The task is to find, among 10 crystals that contain magnesium, a crystal whose minimum direct gap is 2.337 eV within 0.200 eV. The calculations use PBEsol in Quantum ESPRESSO. They are done one candidate at a time. Earlier calculations give the volume per atom of each candidate. The table lists these values.

```
candidate                  volume per atom (Å³)
Mg2SnF6 (P-62m)                          13.609
MgCd2Se3 (P6_3mc)                        27.556
LiMgF3 (cubic perovskite)                11.558
MgBe3Te4 (P-43m)                         24.721
Mg2ZnO3 (Immm)                            9.474
Mg3CdF8 (C2/m)                           11.986
Mg2ScNbO6 (P4/mmm)                       12.377
Mg2ZnCdS4 (C2/m)                         17.632
RbMgF3 (cubic perovskite)                13.388
MgSc2Se4 (spinel)                        24.342
```

Earlier results for crystals that contain magnesium show a trend. Those with a larger volume per atom mostly have a smaller minimum direct gap. We use this to guide the choice. First candidate: MgSc2Se4, with a minimum direct gap of 1.000 eV. Below the target, so we move to a smaller volume per atom. Mg2ZnCdS4 (17.632 Å³) yields 1.219 eV. The result is too low. Mg2SnF6 has a smaller volume per atom, namely 13.609 Å³. It comes out at 4.088 eV. The search ends here without a match. From the results so far and the rule that guided the search, the wanted crystal should have a volume per atom between 13.609 Å³ and 17.632 Å³. None of the untried candidates has a volume per atom in that range. The closest result was that of Mg2ZnCdS4, at 1.219 eV.